Search over pressure for a chosen volume per atom in BeTe (NiAs type)

Question: at which pressure does the volume per atom of BeTe (NiAs type) reach 17.6 Å³, within 0.2 Å³? Answered by calculations with PET-OMAD-S in UPET. Available settings for the runs: 0, 5, 10 and 20 GPa. No other values can be run.

At 0 GPa the first run gives 18.7 Å³.

The value is too high. Pressure lowers the volume per atom, so the search moves to 5 GPa, which gives 17.5 Å³.

That meets the target 17.6 Å³ within tolerance. Search stopped after two runs.

The interpolated setting for exactly 17.6 Å³ is about 4.58 GPa.